Crystals that contain lead: locating a target volume per atom

Given 16 crystals that contain lead, we look for one whose volume per atom equals 18.73 Å³ within 1.00 Å³, calculating candidates one by one with PBEsol in the unnamed code. Each candidate's mean atomic mass, known in advance, is given below.

| candidate | mean atomic mass (u) |
|---|---|
| SnPb3Te2Se2 (R3m) | 144 |
| Sc2SnPbO6 (P4/mmm) | 51 |
| RbPbI3 (Cmcm) | 135 |
| CdPbTe2 (Pmc2_1) | 144 |
| SnPb3 (P6_3/mmc) | 185 |
| ZrRuPb2O6 (Amm2) | 70 |
| PbSeS (P4/nbm) | 106 |
| AgAuPb3 (C2) | 185 |
| RbPb2AsBr2 (P-6m2) | 122 |
| PbTiO3 (P2_1/m) | 61 |
| Pb5TeSeS3 (R3m) | 134 |
| Ta3Pb (Pm-3n) | 188 |
| Hf3PbO8 (Immm) | 73 |
| Sr3PbO4 (Pm-3m) | 67 |
| CsRbPb2Br6 (Pmn2_1) | 111 |
| GePbTeO2 (I4mm) | 88 |

Earlier results for crystals that contain lead show that those with a higher mean atomic mass mostly have a larger volume per atom. This guides the choice of the next candidate.

For Sr3PbO4, the first candidate, the calculation gives 16.91 Å³.

This is too low, so a crystal with a higher mean atomic mass is tried next: Hf3PbO8, whose mean atomic mass is 73 u. It gives 12.89 Å³.

The rule of thumb fails for Hf3PbO8: its result is further from the target. The mean atomic mass does not account for everything, so the search goes on. Since the value is below the target, a crystal with a higher mean atomic mass is chosen next. This is PbSeS, at 106 u, and it gives 24.56 Å³.

A linear estimate based on the last two runs points to a mean atomic mass of about 90 u. GePbTeO2, at 88 u, is the nearest remaining choice and gives 17.96 Å³.

This is the required crystal. The search took four runs.